The formation energy of 14 crystals that contain aluminium is calculated one by one with r2SCAN-L in VASP 6.6.1 until one comes to -1.232 eV/atom within 0.030 eV/atom.

Earlier calculations give the mean nearest-neighbour distance of each candidate, listed below.

| candidate | mean nearest-neighbour distance (Å) |
|---|---|
| AlAu2BSe4 (I-4) | 2.266 |
| ZnAlCdAgS4 (I-4) | 2.340 |
| Ti3AlCu2 (P4/mmm) | 2.707 |
| Al2BAs3 (P3m1) | 2.270 |
| Al5Ni (C2/m) | 2.691 |
| AlCuTe2 (I-42d) | 2.603 |
| Al3Cu2Rh (P4/mmm) | 2.574 |
| Ti2AlN (P6_3/mmc) | 2.264 |
| Al3RhRu2 (P4/mmm) | 2.578 |
| Ta2AlW (P4_2/mmc) | 2.627 |
| AlAg2BSe4 (I-4) | 2.273 |
| AlSb (NiAs type) | 2.861 |
| Al4Te3S (Pm-3m) | 2.850 |
| Al3NiPtRu (P4mm) | 2.552 |

In earlier results for crystals that contain aluminium, those whose mean nearest-neighbour distance is larger mostly have a higher formation energy. The selection follows this rule, restricted to crystals that contain aluminium.

1. The search begins with ZnAlCdAgS4, whose formation energy comes out at -0.883 eV/atom.
2. Too high: the search moves to a smaller mean nearest-neighbour distance, choosing Ti2AlN (2.264 Å). The result is -1.250 eV/atom.

This matches the target of -1.232 eV/atom within the tolerance, so the crystal is the one looked for.